**Finding a crystal with a wanted minimum direct gap among crystals that contain barium**

Target: a minimum direct gap of 0.4 eV, within 0.1 eV, among 8 crystals that contain barium. Candidates are computed one by one using PBEsol in GPAW. The volume per atom of each candidate is known from earlier calculations and listed below.

\begin{tabular}{lr}
\hline
candidate & volume per atom (Å³) \\
\hline
Ba3Ti2SnO9 (Cmm2) & 13.2 \\
Ba3SnO4 (Amm2) & 19.9 \\
BaHfS3 (I4/mcm) & 23.9 \\
BaZrAl2O6 (P4/mmm) & 10.5 \\
BaCaO2 (P-6m2) & 16.8 \\
BaCa2Bi2 (P-3m1) & 39.5 \\
BaMgZrTiO6 (F-43m) & 12.9 \\
Ba3Ge2 (P4\_32\_12) & 33.2 \\
\hline
\end{tabular}

Following earlier results for crystals that contain barium, in which a larger volume per atom mostly came with a smaller minimum direct gap, the choice is made accordingly.

1. For BaHfS3, the first candidate, the result is 1.2 eV.
2. Too high. Next is Ba3Ge2, with the larger volume per atom of 33.2 Å³, giving 0.4 eV.

Ba3Ge2 meets the target with 0.4 eV, after two runs.